The aim of this search is to identify, among 13 crystals that contain aluminium, one whose minimum direct gap equals 0.41 eV to within 0.10 eV. Each candidate was calculated individually with VASP at the PBE level. The formation energy of each candidate, as known from earlier calculations, is listed in the table below.

```
candidate          formation energy (eV/atom)
ScAlO3 (R32)                          −3.1970
Al3InO6 (R3)                          −2.5989
AlInCdO4 (R3m)                        −1.8734
CsLaAl2As2 (Pm)                       −0.4980
TiAl2PbO6 (Imm2)                      −2.4388
YAlO3 (I4/mcm)                        −3.2871
BaAl2SnO6 (Imm2)                      −2.3600
YAlGa4N6 (P3m1)                       −0.6882
Y4Sc2AlInN8 (Pm)                      −1.3518
Li2Al3AgO6 (C2/m)                     −2.3466
Al2GaIn2As5 (Cm)                      −0.3489
Al3In2B3N8 (Pm)                       −0.4820
YSc6AlN8 (C2/m)                       −1.7251
```

Earlier results for crystals that contain aluminium show that those with a higher formation energy mostly have a smaller minimum direct gap, and this trend was used to guide the choice of candidates.

Starting with Al3In2B3N8, the calculated minimum direct gap is 0.84 eV. Being above the target, this result points to a higher formation energy. Al2GaIn2As5, with −0.3489 eV/atom, was therefore calculated next and gives 0.37 eV. Its value matches the target of 0.41 eV within the tolerance, so this is the crystal being looked for.